Here the strain along [0001] under uniaxial stress is varied until the density of ZrHf3CN3 (R3m) comes to 11.717 g/cm³, allowing 0.006 g/cm³ either way. Each run is a PBE calculation in VASP 6.6.1. The set of settings is fixed at -1, -0.5, 0, +0.5 and +1 %, and runs outside that set are not possible.

The first calculation is at 0 % and yields 11.749 g/cm³.

Here it helps to recall that stretching a crystal usually lowers its density. The value is currently too high, so the next run uses +1 % and gives 11.692 g/cm³.

Fitting a straight line to the last two runs gives roughly +0.56 %. Taking the nearest available setting, +0.5 %, the result is 11.721 g/cm³.

This result is close enough to 11.717 g/cm³, and the search ends after three runs.